To find which of 11 crystals of space group Amm2 reaches a bulk modulus of 71.8 GPa, to within 8.0 GPa, the candidates go through r2SCAN calculations in the unnamed code one at a time. Earlier calculations give the volume per atom of each candidate, as listed below.

| candidate | volume per atom (Å³) |
|---|---|
| Ba2ZrTiO6 | 14.08 |
| ScVPb2O6 | 13.72 |
| MgZnGe4O10 | 10.62 |
| Ni2BC | 7.98 |
| AlInBi2 | 28.38 |
| V3Rh5 | 13.42 |
| Al2In2Sb3As | 30.43 |
| In4As3P | 27.78 |
| Zn3CdSeS3 | 21.73 |
| TiPN3 | 12.74 |
| GaIn3P4 | 24.34 |

The search is guided by earlier results for crystals of space group Amm2, in which a larger volume per atom usually came with a lower bulk modulus.

First up is In4As3P, which gives 60.3 GPa. Since the result is too low, the search turns to GaIn3P4, whose volume per atom is smaller at 24.34 Å³. Its result is 71.7 GPa. That is close enough to the target to end the search, after two runs, with this crystal.